## Crystals of space group R3 that contain oxygen screened for a target band gap

The aim is to identify, among 14 crystals of space group R3 that contain oxygen, one with a band gap of 4.512 eV (within 0.100 eV), calculating candidates one after another with PBEsol in VASP. Listed below is the formation energy for each candidate, as known from earlier calculations.

```
candidate    formation energy (eV/atom)
Li2ZrMoO6                        -2.549
Hf2ZnCdO6                        -2.642
Li2HfTeO6                        -2.261
LuGa4In3O12                      -1.969
Y3ScO6                           -3.636
TiZnBi2O6                        -1.897
LaFeBi2O6                        -1.748
Li2TaAsO6                        -2.191
Y3SbO6                           -3.026
LiTa2HO6                         -2.296
VIn3O6                           -1.776
LaScAl2O6                        -3.360
Gd2AlGaO6                        -2.948
LiV2HO6                          -2.032
```

Since, for crystals of space group R3 that contain oxygen, a higher formation energy has mostly been found together with a smaller band gap, this trend served as a guide for the choice.

First in line is Li2TaAsO6, yielding 2.837 eV.

Since the value falls short, a candidate with a lower formation energy comes next. That is Y3SbO6 (-3.026 eV/atom), which gives 2.990 eV.

Since the value is below the target, the next choice is Y3ScO6, whose formation energy is lower at -3.636 eV/atom. The result is 4.527 eV.

Because this result lies within the tolerance, this crystal is the one sought, identified after three runs.